Out of 11 crystals of space group R-3 we seek one whose volume per atom is 15.8 Å³ to within 0.2 Å³, computing the volume per atom for one candidate at a time with rSCAN in VASP 6.6.1. The following table lists the candidates with their mean atomic mass, which is known beforehand.

```
candidate  mean atomic mass (u)
Y2ScAlO6                  34.57
La2ScAlO6                 44.58
Li2MgC2O6                 14.38
CdSnO3                    55.82
Na2MgC2O6                 17.30
SnPbBi2O6                 83.99
Mn3WO6                    44.46
La2SnPbO6                 69.97
Ba2LaSbO6                 63.13
LiBiO3                    52.78
CaSnB2O6                  27.64
```

A guide for the search comes from earlier results for crystals of space group R-3. Within this group, a higher mean atomic mass mostly goes with a larger volume per atom.

The first run is for SnPbBi2O6 and gives 16.3 Å³.

The value is too high, so the search turns to a lower mean atomic mass: La2SnPbO6, at 69.97 u, gives 15.9 Å³.

With this the search is complete. This crystal meets the target of 15.8 Å³ within the tolerance.